We search for the biaxial strain in the (001) plane that gives Ni3PtSiGe3 (Pm) a mean nearest-neighbour distance of 2.3637 Å within 0.0006 Å. The mean nearest-neighbour distance is calculated with PET-OMat-S in UPET. Only the settings -2.4, -1.6, -0.8 and 0 % are available for calculation.

A first calculation at 0 % gives 2.3747 Å. The search has so far given a value that is too high. We used the fact that stretching a crystal usually moves its atoms apart to choose the next setting. That setting is −1.6 %. The result is 2.3666 Å. The last two runs, joined by a straight line, point to about −2.17 %. The closest available setting, −2.4 %, gives 2.3635 Å. The deviation from 2.3637 Å is within the tolerance. In total, the search took three runs.